# Screening mercury-doped crystals for a crystal with a given change in volume per atom

Using PBEsol in Quantum ESPRESSO, we calculate the change in volume per atom of 11 mercury-doped crystals one by one until a value of 1.8 %, within 0.1 %, turns up.

For each candidate, the distance to the site's neighbours from earlier calculations is listed here.

```
candidate    crystal structure                                                             defect  mean distance to neighbours (Å)
Al2GaP2N                  P3m1                                         Hg-doped, cell of 24 atoms                            2.440
AlGaIn3P5                  R3m                                         Hg-doped, cell of 40 atoms                            2.538
LiZnN             half-Heusler                                         Hg-doped, cell of 48 atoms                            2.372
In2S3                     R-3c                                         Hg-doped, cell of 30 atoms                            2.684
AlGaInAs3                 P3m1                                         Hg-doped, cell of 24 atoms                            2.611
CsAlO2                I4_1/amd  Hg-doped, −1% biaxial strain in the (001) plane, cell of 32 atoms                            2.173
GaIn2N3                   P3m1                                         Hg-doped, cell of 24 atoms                            2.239
Cu2ZnSnS4                I-42m                                         Hg-doped, cell of 32 atoms                            2.525
InCuSe2                  I-42d                                         Hg-doped, cell of 32 atoms                            2.645
Al2GaInAs3P               Amm2                                         Hg-doped, cell of 32 atoms                            2.580
AlGaIn2N4                  I-4                                         Hg-doped, cell of 32 atoms                            2.228
```

The choice is guided by earlier results for mercury-doped crystals, where a larger distance to the site's neighbours mostly went along with a smaller change in volume per atom.

First up is Hg-doped LiZnN, which gives 4.7 %. The last value is too high. A larger distance to the site's neighbours points to Hg-doped In2S3, at 2.684 Å, which gives 0.3 %. From the last two results, a linear estimate places the target at a distance to the site's neighbours of about 2.578 Å. Among the candidates left, Hg-doped Al2GaInAs3P with 2.580 Å is nearest. It gives 1.0 %. A straight line through the last two results puts the target at a distance to the site's neighbours of about 2.461 Å. Of the remaining candidates, Hg-doped Al2GaP2N comes closest, with 2.440 Å, and gives 1.8 %. The result is close enough to 1.8 %, so we have found the crystal we were after.